# Search among crystals that contain selenium for a target formation energy

The aim is to find, among 12 crystals that contain selenium, one with a formation energy of −0.46 eV/atom within 0.02 eV/atom. Candidates are calculated one at a time with PBEsol in GPAW.

The table below gives the known mean atomic mass of every candidate.

| candidate | mean atomic mass (u) |
|---|---|
| CsK3Se5S (P1) | 67.71 |
| Zn4TeSe3 (Pmm2) | 78.25 |
| Mg2Hg4Se3S3 (P3m1) | 98.67 |
| Mg2SeS (Cm) | 39.91 |
| Zn4TeSe3 (P3m1) | 78.25 |
| Zn3Hg3Te5Se (P3m1) | 126.24 |
| RbMn2AsSe (I-4m2) | 69.85 |
| NaFeSe2 (P4_12_12) | 59.19 |
| Cd2SeS (P4/mmm) | 83.96 |
| CdHg2Se3 (Cmc2_1) | 125.08 |
| Mg2ZnTeSe2 (Immm) | 66.59 |
| ZnCdHgSe3 (C222) | 102.55 |

The choice is guided by earlier results for crystals that contain selenium: in these, a higher mean atomic mass mostly accompanies a higher formation energy.

First, Zn4TeSe3 (Pmm2) is calculated, giving −0.59 eV/atom. As the value is below the target, Mg2Hg4Se3S3 is tried next, having a higher mean atomic mass (98.67 u). It yields −0.56 eV/atom. Since the result is too low, ZnCdHgSe3 is chosen next for its higher mean atomic mass of 102.55 u. The result is −0.47 eV/atom. This crystal fulfils the requirement. No further candidates are examined.